**A crystal with a set effective hole mass, chosen from crystals of three elements**

The task is to find, among 11 crystals of three elements, a crystal whose effective hole mass lies within 0.1 mₑ of 1.5 mₑ. Candidates are calculated one after the other with PBE+D3 in VASP.

The table below collects the minimum direct gap of the candidates, as found in earlier calculations.

```
candidate	minimum direct gap (eV)
In2SeS (P-6m2)	0.45
ZnGeN2 (R-3m)	1.02
Na3IO (Pm-3m)	2.11
CaMg4O5 (Immm)	4.18
Na3ClO (Pm-3m)	2.12
K2BrCl (P4/mmm)	4.62
Al2SeS (R3m)	2.41
Sr2ZnP2 (Ibam)	1.04
Al2SeS (P-6m2)	2.35
LiSbSe2 (R-3m)	0.60
In5AsP4 (I-4)	0.35
```

For crystals of three elements, earlier results indicate that the minimum direct gap and the effective hole mass tend to rise together: a larger minimum direct gap mostly means a larger effective hole mass. The choice of candidates follows this.

The search starts with Al2SeS (R3m), which gives an effective hole mass of 0.6 mₑ. With the value too low, a candidate with a larger minimum direct gap follows. K2BrCl, whose minimum direct gap is 4.62 eV, gives 1.5 mₑ. The search ends here, as this crystal is the one that was looked for.